For Pt3TeSe4S (Cm), we look for the pressure at which the lattice parameter a comes to 11.74 Å, allowing 0.02 Å either way. We use rev-vdW-DF2 in VASP for each calculation. One practical point before we go on: calculations can be done only at 0, 1, 2 and 3 GPa.

We start at 0 GPa and get 12.14 Å. The value so far is too high. Since pressure usually shortens the lattice parameters, the next run uses 1 GPa, and it gives 11.97 Å.

The linear estimate from the last two runs is about 2.4 GPa. The closest setting we can use is 2 GPa, which gives 11.84 Å. Following a straight line through the last two runs, the target should be at about 2.8 GPa. So we try 3 GPa, the nearest available setting, and get 11.73 Å. This falls within the tolerance, so the search is finished.